We looked for a formation energy of −1.52 eV/atom, within 0.09 eV/atom, among 9 crystals of four elements. One candidate at a time was calculated with PBEsol in VASP 6.6.1.

Earlier calculations provide the mean nearest-neighbour distance for every candidate. These values are given in the following table.

| candidate | structure | mean nearest-neighbour distance (Å) |
|---|---|---|
| Hg3Pb2Te4Se | Imm2 | 2.81 |
| SrCuAgGe2 | I-4m2 | 2.69 |
| KLiNbCl6 | F-43m | 2.62 |
| Ga3AsP2O12 | C2 | 1.63 |
| Nd2FeNiO6 | P4/mmm | 2.02 |
| Hg3PbTe3Se | P4/mmm | 2.97 |
| Sc2ZnSnO6 | P-6m2 | 2.01 |
| MnGaAgPt | F-43m | 2.68 |
| CaAg4SbP | R3m | 2.72 |

Earlier results for crystals of four elements show that those with a larger mean nearest-neighbour distance mostly have a higher formation energy. This trend guides the choice of candidates. MnGaAgPt was calculated first and gave a formation energy of −0.20 eV/atom. To lower the result, the next candidate needed a smaller mean nearest-neighbour distance. Nd2FeNiO6, with 2.02 Å, gave −2.27 eV/atom. To raise the result, the next candidate needed a larger mean nearest-neighbour distance. KLiNbCl6, with 2.62 Å, gave −1.48 eV/atom. It is therefore the crystal that was looked for. The search required three runs.